At which biaxial strain in the (001) plane does the Fermi velocity of TiCd (P4/nmm) come to 3.248 ×10⁵ m/s, within 0.030 ×10⁵ m/s? I tried to answer this with PBEsol calculations in the unnamed plane-wave code. Only the following settings could be computed: 0, +1, +2 and +3 %.

The first calculation, at 0 %, comes out at 3.581 ×10⁵ m/s. At the edge of the available range, the first setting gives a value above the target. The search is thus restricted to one side. Setting +1 % is tried next and yields 3.407 ×10⁵ m/s. A straight line through the last two runs reaches the target at about +1.9 %. The nearest setting available is +2 %, and it gives 3.232 ×10⁵ m/s. This falls within the tolerance, and I stopped there.